At which biaxial strain in the (0001) plane does the in-plane stress of SnSeS (P3m1) come to 3.246 GPa, within 0.400 GPa? Calculations with r2SCAN+D3(BJ), run in VASP, are used to answer this. Only the settings -2.4, -1.2, +1.2 and +2.4 % can be used for runs.

First, +1.2 % is tried, giving 1.667 GPa.

The value so far is too low. Since more stretching needs more tensile stress, +2.4 % was run next. It gave 3.152 GPa.

The target of 3.246 GPa is met within the tolerance. The search is complete after two runs.